This search goes through 11 crystals of space group P4/nmm to find one with a density of 5.75 g/cm³ within 0.20 g/cm³. The calculations use r2SCAN+D3(BJ) in the unnamed plane-wave code, one crystal at a time.

Known values of the mean atomic mass for the candidates are collected in this table.

| candidate | mean atomic mass (u) |
|---|---|
| YBiS2O | 75.6 |
| BaCdPF | 74.9 |
| SnO | 67.4 |
| TiCu | 55.7 |
| ZnHgSn2O4 | 70.9 |
| SrClF | 47.4 |
| CaHBr | 40.3 |
| LaBiS2O | 85.6 |
| LaTe2 | 131.4 |
| CaClF | 31.5 |
| BiBrO | 101.6 |

Among crystals of space group P4/nmm, a higher mean atomic mass has mostly gone together with a higher density in earlier results. The search uses this as a guide.

A first calculation, for SrClF, yields 4.03 g/cm³. To bring the value up, we go to a higher mean atomic mass. The candidate YBiS2O, at 75.6 u, gives 5.92 g/cm³. This crystal is the one sought, and the search ends with two runs in total.